At which pressure does the minimum direct gap of Y2O3 (P-3m1) come to 4.56 eV, within 0.02 eV? I used PBE calculations in CP2K to find out. I can only run the calculation at the following settings: 0, 2.5, 5 and 10 GPa.

A first calculation at 0 GPa gives 4.45 eV. My first run used a setting at one end of the range, and its value came out too low. That leaves only the settings on one side, so I ran 5 GPa next. It gives 4.67 eV. Drawing a straight line through the last two points puts the target at about 2.5 GPa. At 2.5 GPa, the closest available setting, the result is 4.56 eV. That result lies close enough to the target of 4.56 eV, and the search stops after three runs.